At which thickness of a film with (110) faces does the ionisation energy of InSb (zinc blende) reach 4.725 eV, within 0.007 eV? Calculations with r2SCAN in VASP answer this. The geometries come from an earlier relaxation with PBE. Calculations can be done at 4.7, 9.4, 14.1 and 18.8 Å and at no other setting.

Starting at 9.4 Å, the result is 4.792 eV. With the value too high and the direction unknown after one run, the next run is at 4.7 Å. It yields 5.021 eV. Since the last step moved away from the target, the next run is at 14.1 Å, on the opposite side, and yields 4.740 eV. The direction was right, but the step was too short. A run further on, at 18.8 Å, gives 4.722 eV. This is within the tolerance, and the search ends.